Finding the pressure that gives Cu (fcc) a chosen volume per atom

At which pressure does the volume per atom of Cu (fcc) reach 11.218 Å³, within 0.030 Å³? Calculations with PBE+D3(BJ) in GPAW answer this. Runs can be made at 0, 2.5, 5, 7.5 and 10 GPa only.

At 0 GPa, the first result is 11.369 Å³. The result so far was too high. Since pressure lowers the volume per atom, the next run used 5 GPa. It gave 11.055 Å³.

A straight line through the last two runs reaches the target at about 2.4 GPa. The nearest available setting is 2.5 GPa. It gives 11.206 Å³. The result lies within the tolerance. No further runs were needed.